Finding the biaxial strain in its plane that gives Pb2SeS (single layer) a target band gap

For Pb2SeS (single layer), which biaxial strain in its plane brings the band gap to 1.780 eV, within 0.005 eV? Each trial is an r2SCAN calculation in VASP. Before these calculations, the structures had been relaxed with PBEsol. The available settings are 0, +0.5, +1 and +2 %. There are no runs at any other setting.

The first run is at 0 % and gives 1.684 eV. We started at one end of the settings and landed too low. So the search continues on the only side left, with +1 %, giving 1.734 eV.

A straight line through the last two runs reaches the target at about +1.92 %. The nearest available setting is +2 %, which gives 1.779 eV. Inside the tolerance. The search finishes after three runs.